The search determines the share of Si replaced by Ge at which the density of Si2N2O (Cmc2_1) reaches 3.27 g/cm³ to within 0.09 g/cm³, using PBEsol calculations in the unnamed code. The computed data cover only the settings 0, 25, 50, 75 and 100 %.

A first calculation at 0 % yields 2.78 g/cm³. The next run uses 50 % and gives 3.73 g/cm³. It lies on the only remaining side, because the first run, at an extreme setting, was too low. A straight line through the last two runs reaches the target at about 26 %, and the nearest available setting, 25 %, gives 3.28 g/cm³. The result matches the target of 3.27 g/cm³ within the tolerance, so the search ends after three runs.